The task is to find which of 16 films with (111) faces has a surface energy of 2.75 J/m², within 0.10 J/m². For this, the surface energy of one candidate after another is calculated with PBEsol, using the unnamed plane-wave code. Before the search is started, the known values of mean nearest-neighbour distance for the candidates are listed, taken from earlier calculations.

```
candidate,crystal structure,film,mean nearest-neighbour distance (Å)
Cu3Au(111),Cu3Au type,8.6 Å,2.57
Ag(111),fcc,21.1 Å,2.86
AuSn2(111),fluorite,7.7 Å,2.85
MnBe3(111),Cu3Au type,11.2 Å,2.21
Cs2TeCl6(111),Fm-3m,12.1 Å,2.78
Ru(111),fcc,10.9 Å,2.60
Mg2Sc6O(111),Fm-3m,20.8 Å,2.41
ThTl3(111),Cu3Au type,8.2 Å,3.25
V(111),bcc,3.4 Å,2.25
PdTe2(111),Pa-3,7.6 Å,2.64
CoPt3(111),Cu3Au type,11.1 Å,2.66
Mo(111),bcc,9.9 Å,2.56
NaPb3(111),Cu3Au type,11.2 Å,3.29
FeNi3(111),Cu3Au type,4.0 Å,2.39
In8Ag3Au(111),Pm-3m,7.6 Å,2.81
ScAl3(111),Cu3Au type,9.4 Å,2.85
```

Earlier results for films with (111) faces show that those with a larger mean nearest-neighbour distance mostly have a lower surface energy. This is used to guide the choice of the next candidate. The calculation is first made for AuSn2(111), giving 0.45 J/m². The result lies below the target. For this reason MnBe3(111) is taken next, as its mean nearest-neighbour distance is smaller (2.21 Å). A value of 2.78 J/m² is obtained. The crystal that was sought has thus been found.